The task is to find, among 8 crystals that contain zinc, a crystal with a basal-plane lattice thermal conductivity at 300 K of 11 W/(m K), to within 1 W/(m K). Each candidate is calculated separately with r2SCAN in the unnamed plane-wave code. Earlier calculations give the Debye temperature for every candidate. These values are collected in the following table.

<table>
<tr><th>candidate</th><th>elastic Debye temperature (K)</th></tr>
<tr><td>ZnCdO2 (P3m1)</td><td>279.36</td></tr>
<tr><td>Mg2ZnCdO4 (P3m1)</td><td>401.41</td></tr>
<tr><td>HgZnTe2 (P-4m2)</td><td>172.88</td></tr>
<tr><td>ZnCu2GeTe4 (I-42m)</td><td>231.77</td></tr>
<tr><td>Zn3TeS2 (P3m1)</td><td>299.74</td></tr>
<tr><td>Zn2SiGeAs4 (I-4)</td><td>357.32</td></tr>
<tr><td>ZnS (wurtzite)</td><td>360.50</td></tr>
<tr><td>ZnGeAs2 (I-42d)</td><td>336.48</td></tr>
</table>

Earlier results for crystals that contain zinc suggest a rule. Those with a higher Debye temperature mostly show a higher basal-plane lattice thermal conductivity at 300 K, and this steers the choice.

1. For ZnS, the first candidate, the calculation gives 38 W/(m K).
2. The result exceeds the target. We pick a crystal with a lower Debye temperature, HgZnTe2 at 172.88 K, and obtain 2 W/(m K).
3. The last two results, joined by a straight line, point to a Debye temperature near 219.78 K. Running ZnCu2GeTe4, whose Debye temperature of 231.77 K is the nearest among those left, gives 11 W/(m K).

With this result the target of 11 W/(m K) is met, and the search among the crystals is complete.